### A target bulk modulus among crystals of space group Cm

Among 11 crystals of space group Cm, one with a bulk modulus of 158 GPa is sought, within 5 GPa. The bulk modulus comes from SevenNet-0 runs in SevenNet 0.13.0, one candidate after the other.

From earlier calculations, the mean nearest-neighbour distance is known for every candidate:

| candidate | mean nearest-neighbour distance (Å) |
|---|---|
| Hf3Nb3CrN7 | 2.13 |
| Cs3Mg3BrCl8 | 2.77 |
| HfTi2VO8 | 1.88 |
| Al5InSbAs4P | 2.47 |
| Cd7HgS8 | 2.58 |
| Sn4Se3S5 | 2.64 |
| WSiGe | 2.63 |
| CuAgSi4As6 | 2.41 |
| CoNi2PtSi8 | 2.32 |
| FeCoPd4 | 2.59 |
| Li7AgO4 | 1.99 |

Earlier results for crystals of space group Cm show that those with a larger mean nearest-neighbour distance mostly have a lower bulk modulus. This guides the choice of candidate. Cs3Mg3BrCl8 comes first. Its bulk modulus is 19 GPa. The last result is too low. A smaller mean nearest-neighbour distance points to CoNi2PtSi8 (2.32 Å), which gives 154 GPa. A match. Search finished after two runs.